Substitution energy among carbon-doped crystals

The task is to find, among 16 carbon-doped crystals, one with a substitution energy of 3.9 eV, within 0.1 eV. Candidates are calculated one by one with r2SCAN in VASP 6.6.1. The change in volume per atom of every candidate has been calculated before. These values appear in the table.

\begin{tabular}{lrrr}
\hline
candidate & crystal structure & defect & change in volume (\%) \\
\hline
YSc4N5 & R-3m & C-doped, cell of 30 atoms & 0.788 \\
MoP & WC type & C-doped, cell of 36 atoms & -1.517 \\
GaAlN2 & Cm & C-doped, cell of 24 atoms & 1.460 \\
YSc2AlN4 & Cm & C-doped, cell of 32 atoms & 0.756 \\
NbN & NiAs type & C-doped, cell of 36 atoms & 0.454 \\
Al2GaIn3N6 & Cm & C-doped, cell of 24 atoms & 0.835 \\
TaNb2N3 & Cmcm & C-doped, cell of 24 atoms & 0.298 \\
Ga4InN5 & I-4 & C-doped, cell of 30 atoms & 0.772 \\
Al2GaN3 & C222 & C-doped, cell of 24 atoms & 1.274 \\
B12AsP & R3m & C-doped, cell of 56 atoms & -0.345 \\
GaInN2 & R3m & C-doped, cell of 28 atoms & 0.662 \\
Sn3N4 & P31c & C-doped, cell of 28 atoms & 0.652 \\
Zr4O & Pm-3m & C-doped, cell of 35 atoms & 0.695 \\
Ta2NbN3 & Amm2 & C-doped, cell of 30 atoms & 0.367 \\
ScAlInN3 & P-3m1 & C-doped, cell of 48 atoms & 0.424 \\
AlGa3In2N6 & P3m1 & C-doped, cell of 36 atoms & 0.736 \\
\hline
\end{tabular}

Among carbon-doped crystals, those with a larger change in volume per atom mostly have a higher substitution energy. We use this trend to choose the next candidate. The search begins with C-doped YSc4N5. The result is 4.3 eV. Too high. Next comes C-doped NbN, whose change in volume per atom is smaller at 0.454 %. Its result is 1.7 eV. By a linear estimate, the target corresponds to a change in volume per atom of about 0.737 %. Among those left, C-doped AlGa3In2N6 (0.736 %) is closest. The calculation gives 3.9 eV. C-doped AlGa3In2N6 meets the target with 3.9 eV. That took three runs.